## Finding the biaxial strain in the (001) plane that gives NbO (Pm-3m) a chosen mean nearest-neighbour distance

The task is to find the biaxial strain in the (001) plane at which NbO (Pm-3m) has a mean nearest-neighbour distance of 2.0742 Å, within 0.0020 Å. The calculations use PBE in CP2K. Runs are possible only at -2, -1, 0, +1 and +2 %.

The search begins at 0 %, which gives 2.1170 Å. So far the value is too high. It is known that stretching a crystal usually moves its atoms apart. This points to -2 % as the next setting. The result is 2.0746 Å. The result is close enough to the target. No further runs are needed.